# Finding the pressure that gives C (diamond) a chosen change in volume per atom

We want the change in volume per atom of C (diamond) to come to −1.893 %, give or take 0.090 %, by changing the pressure. Each run is a calculation with r2SCAN in VASP. Only the following settings are available for runs: 3, 6, 9 and 12 GPa.

At 6 GPa, the starting point, the result is −1.294 %.

Too high, but a single point says nothing about the slope. We therefore run at 12 GPa, which gives −2.513 %.

If the value changes linearly, the target lies at about 8.9 GPa. So we take 9 GPa, the nearest setting, and find −1.913 %.

The value falls within the tolerance, so no further runs are needed. In all, the search took three runs.